**Crystals of space group P6_322: screening by formation energy**

The aim is to identify, among 9 crystals of space group P6_322, a crystal with a formation energy within 0.09 eV/atom of -1.05 eV/atom. The formation energy is obtained with HSE06 in the unnamed plane-wave code for a single candidate at a time.

Listed below is the volume per atom of each candidate, as found in earlier calculations.

| candidate | volume per atom (Å³) |
|---|---|
| Mo3N | 12.862 |
| Ca2ZnTe3 | 30.001 |
| Ti3N | 13.563 |
| W3N | 13.075 |
| Al5Mo | 15.155 |
| BaAl2O4 | 14.909 |
| Al5W | 15.170 |
| Zr3N | 18.136 |
| BaGa2O4 | 16.012 |

For crystals of space group P6_322, previous results indicate that the formation energy is mostly lower where the volume per atom is larger. The choice of the next candidate is based on this trend. The search begins with BaAl2O4. Its formation energy is calculated to be -3.17 eV/atom. Being too low, this result points to a crystal with a smaller volume per atom. The choice falls on Mo3N (12.862 Å³), which yields -0.14 eV/atom. According to a linear estimate, a volume per atom of approximately 13.477 Å³ should meet the target. The nearest of the remaining crystals is Ti3N, whose volume per atom is 13.563 Å³, and the calculation gives -1.08 eV/atom. This crystal therefore meets the requirement, and the search ends.